Tuning the mean nearest-neighbour distance of AlBPN (P-6m2) by biaxial strain in the (0001) plane

At which biaxial strain in the (0001) plane does the mean nearest-neighbour distance of AlBPN (P-6m2) reach 1.789 Å, within 0.004 Å? We answer this with PBE+D3(BJ) calculations in Quantum ESPRESSO. The calculations can be set up for the following settings and no others: -2, -1, 0, +1 and +2 %.

The search begins at 0 %, with a result of 1.823 Å.

The value so far is too high. Since stretching a crystal usually moves its atoms apart, the next run uses -1 %. It gives 1.805 Å.

The last two runs define a line that meets the target near -1.9 %. Running at -2 %, the nearest setting, gives 1.786 Å.

The value is close enough to the target, so the search ends after three runs.